Selecting from crystals that contain aluminium by formation energy

Among 10 crystals that contain aluminium, the aim is a formation energy of -2.4387 eV/atom within 0.0800 eV/atom. Candidates are calculated one after another with PBE in the unnamed plane-wave code.

Known values of volume per atom, from earlier calculations, are collected in the table below for all candidates.

| candidate | volume per atom (Å³) |
|---|---|
| TaAlN2O (Cc) | 16.57 |
| AlInO3 (R3) | 10.82 |
| Al3SbAs2 (Pm) | 25.57 |
| Al3BiO6 (R3) | 10.30 |
| YAl2GaN4 (I4/mmm) | 10.80 |
| Al2O3 (Pbcn) | 8.57 |
| ScAl2In3N6 (P31m) | 13.86 |
| Al5Sb2As2P (Cm) | 25.36 |
| Al2SbAs (R3m) | 26.75 |
| AlGaSbAs (P3m1) | 26.75 |

For crystals that contain aluminium, earlier results point to a trend: a larger volume per atom mostly comes with a higher formation energy. The choice of candidates follows it. For Al3SbAs2, the first candidate, the result is -0.3573 eV/atom. Too high. Moving to a smaller volume per atom, the next choice is Al2O3 (8.57 Å³), which yields -2.8889 eV/atom. According to a straight line through the last two results, the target corresponds to a volume per atom near 11.59 Å³. AlInO3, whose volume per atom of 10.82 Å³ is closest among those left, yields -2.1627 eV/atom. The last two results, joined by a straight line, point to a volume per atom of about 9.96 Å³. Taking Al3BiO6 (10.30 Å³), the closest remaining, gives -2.3904 eV/atom. The target of -2.4387 eV/atom is met within the tolerance by this crystal, and no further candidates are needed.